Search over pressure for a target volume per atom of CrMo3CN3 (Pm)

This search looks for the pressure at which CrMo3CN3 (Pm) reaches a volume per atom of 9.487 Å³, within 0.007 Å³. I ran the calculations with PBEsol in VASP. Calculations can be carried out at 0, 1.5, 3 and 6 GPa and at no other setting.

The first run, at 1.5 GPa, gave 9.452 Å³.

The last value was too low. Because pressure lowers the volume per atom, I chose 0 GPa for the next run, and it gave 9.490 Å³.

The result lies within the tolerance of the target, so no further runs are needed.